Lattice parameter a of AlAgO2 (R-3m) as a function of share of Al replaced by Sc

For AlAgO2 (R-3m), which share of Al replaced by Sc gives a lattice parameter a of 3.0862 Å? Within 0.0200 Å is close enough. Calculations with PBEsol in VASP will tell. Bear in mind that the runs are limited to 0, 33.3, 66.7 and 100 %.

Run one, at 0 %, returns 2.8820 Å. Starting at an extreme setting gave a value that was too low. Only one direction is now open. The next run uses 33.3 % and returns 2.9833 Å.

On a straight line through the last two results, the target lies at about 67 %. At 66.7 %, the nearest available setting, we get 3.0934 Å. The result falls within the tolerance. No further runs are needed.